## A search among crystals that contain aluminium for a given estimated Vickers hardness

The goal was to identify which of 14 crystals that contain aluminium has an estimated Vickers hardness of 11.11 GPa to within 0.50 GPa. For this purpose, the estimated Vickers hardness was calculated with PET-MAD-S 1.6+D3(BJ) in UPET, one candidate after another. The following table gives, for each candidate, the mean nearest-neighbour distance known from earlier calculations.

| candidate | structure | mean nearest-neighbour distance (Å) |
|---|---|---|
| Al5As3P2 | I-4m2 | 2.407 |
| Al10SbAsP8 | Pm | 2.375 |
| Al2GaIn2Sb5 | Imm2 | 2.678 |
| Al4BSb5 | Imm2 | 2.513 |
| Al2Ga2InN5 | Cm | 1.917 |
| AlGa2As3 | Cmc2_1 | 2.442 |
| Al2SbAs | P-4m2 | 2.526 |
| Al2BAsP2 | I-4m2 | 2.227 |
| Al2Ga2InSb5 | Cm | 2.664 |
| Al2GaBN4 | I-42m | 1.718 |
| AlSb | wurtzite | 2.662 |
| Al6SbAs4P | C222 | 2.439 |
| Al3GaP2N2 | Cmc2_1 | 2.030 |
| Al4In3As2P5 | Cm | 2.418 |

Among crystals that contain aluminium, earlier results indicate that a larger mean nearest-neighbour distance is mostly accompanied by a lower estimated Vickers hardness. This relation was used to select the next candidate. The search started with Al2GaIn2Sb5, whose estimated Vickers hardness comes out as 3.64 GPa. The value falls short of the target, and we therefore selected Al10SbAsP8, whose mean nearest-neighbour distance of 2.375 Å is smaller. Its calculation gives 6.58 GPa. Going by a linear estimate through the last two results, the target lies at a mean nearest-neighbour distance near 1.908 Å. Among the remaining crystals, Al2Ga2InN5 is closest with 1.917 Å, and it gives 15.91 GPa. A straight line through the last two results puts the target at a mean nearest-neighbour distance of about 2.153 Å. Of those left, Al2BAsP2 comes nearest (2.227 Å), and it gives 9.10 GPa. A straight line through the last two results puts the target at a mean nearest-neighbour distance of about 2.136 Å. Of the candidates left, Al3GaP2N2 comes nearest, with 2.030 Å. It gives 11.09 GPa. With agreement within the tolerance, this crystal is the one sought, found after five runs.